On the pressure needed for a given volume per atom in TiSi2 (Fddd)

Which pressure gives TiSi2 (Fddd) a volume per atom of 13.849 Å³, within 0.020 Å³, is determined here by calculations with r2SCAN in VASP 6.6.1. Runs could be performed at 0, 1.5, 3 and 4.5 GPa and at no other settings.

At 3 GPa, the first run yields 13.715 Å³. The value so far was too low. Since pressure lowers the volume per atom, the next run moved to 1.5 GPa, which gave 13.848 Å³. That result is within the tolerance, and no further runs were needed.